Searching crystals that contain scandium for a wanted maximum zone-centre phonon frequency without LO shift

This search goes through 14 crystals that contain scandium to find a maximum zone-centre phonon frequency without LO shift of 383.70 cm⁻¹, within 10.00 cm⁻¹. We calculate the maximum zone-centre phonon frequency without LO shift with AM05 in SIESTA 5.4.2 for one crystal at a time.

We know the mean nearest-neighbour distance of each candidate from earlier calculations, and the table shows these values.

```
candidate	structure	mean nearest-neighbour distance (Å)
Rb2ScInSe4	I-42m	2.821
NaLiSc2Te4	P4/mmm	2.904
Sc2SeO2	I4/mmm	2.274
Sc2GaInSe6	P-3m1	2.645
ScNi2	cubic Laves	2.542
KMgScN2	P-4m2	2.303
NaSc2HgTe4	P4/mmm	2.985
NaSc2CuTe4	P4/mmm	2.908
Sc2GaInS6	P-3m1	2.516
Sc3InN	Pm-3m	2.400
ScNiSb	half-Heusler	2.607
ScBN2	P3m1	1.693
YSc2N3	I4/mmm	2.214
YSc2InN4	I4/mmm	2.306
```

Among crystals that contain scandium, a larger mean nearest-neighbour distance mostly goes with a lower maximum zone-centre phonon frequency without LO shift, as earlier results show. The search uses this to choose its candidates. The search starts with NaSc2CuTe4, whose maximum zone-centre phonon frequency without LO shift comes out as 246.79 cm⁻¹. Too low, so we pick a crystal with a smaller mean nearest-neighbour distance, namely Sc2GaInSe6 at 2.645 Å. It yields 318.96 cm⁻¹. From a straight line through the last two results, the target corresponds to a mean nearest-neighbour distance of about 2.409 Å. Of the crystals left, Sc3InN (2.400 Å) fits best and returns 484.78 cm⁻¹. The last two points, on a straight line, place the target near a mean nearest-neighbour distance of 2.549 Å. We choose ScNi2, whose mean nearest-neighbour distance of 2.542 Å comes closest, and obtain 378.42 cm⁻¹. That matches the target of 383.70 cm⁻¹, and the search stops after four runs.